# Progress on finding the pressure that gives WS2 (R3m) the wanted maximum zone-centre phonon frequency without LO shift

At what pressure does the maximum zone-centre phonon frequency without LO shift of WS2 (R3m) come to 434.37 cm⁻¹, within 0.50 cm⁻¹? To answer this, we ran calculations with PBE+D3(BJ) in VASP 6.6.1 at a sequence of settings. Our runs are restricted to 0, 1.5, 3 and 4.5 GPa, which means any answer must come from among these points.

At 0 GPa, the first calculation returned 431.33 cm⁻¹.

After the first run, made at an extreme of the range, came out too low, the direction of the search was fixed, and the following run at 1.5 GPa produced 434.21 cm⁻¹. This brought the search to an end after two runs: the setting 1.5 GPa gives 434.21 cm⁻¹, as close to 434.37 cm⁻¹ as required.